The question is which biaxial strain in the (0001) plane brings the band gap of Rb4TiPtBr12 (P-3m1) to 1.25 eV within 0.01 eV. It is answered by runs with PBEsol in VASP. The available settings are limited to -1.6, -0.8, 0, +0.8 and +1.6 %.

At +1.6 %, the first calculation gives 1.33 eV. At the extreme setting of the first run, the value is too high. This leaves settings on one side only. The search moves to 0 %. It gives 1.28 eV. By a straight line through the last two results, the target lies at about -0.96 %. The nearest setting available is -0.8 %. There the result is 1.25 eV. This lies within the tolerance. The search ends after three runs.

Below is every run from this search, earliest first.

| strain (%) | band gap (eV) |
|---|---|
| 1.6 | 1.33 |
| 0 | 1.28 |
| -0.8 | 1.25 |